Calculations with PBEsol in VASP were used to find the pressure giving InBSb2 (R3m) a lattice parameter a of 4.0245 Å, within 0.0100 Å. Runs were possible only at the following settings: 0, 1.5, 3 and 4.5 GPa.

The run at 0 GPa came first and gave 4.0800 Å. So far the value had been too high. It is known that pressure usually shortens the lattice parameters. On that basis 3 GPa was chosen next, and it gave 3.9614 Å. A linear estimate from the last two runs put the target at about 1.4 GPa. The run was made at 1.5 GPa, the nearest available, and gave 4.0229 Å. That met the target of 4.0245 Å within the tolerance, so the search stopped.